Our aim is a mean nearest-neighbour distance of 1.9638 Å for ZnCdO2 (Pmn2_1), within 0.0006 Å, by choosing the thickness of a film with (100) faces. We find the right setting through PBEsol calculations done with Quantum ESPRESSO. Keep in mind that runs are possible at 5.1, 6.8, 8.5 and 10.2 Å and at no other settings.

Our starting point is 10.2 Å. There the result is 1.9830 Å. Too high at the first, end-of-range setting. That leaves settings on one side only. The next, 8.5 Å, gives 1.9791 Å.

The last step went the right way but not far enough, so we go further, to 6.8 Å. This gives 1.9635 Å. That lies close enough to the target of 1.9638 Å, and the search is complete after three runs.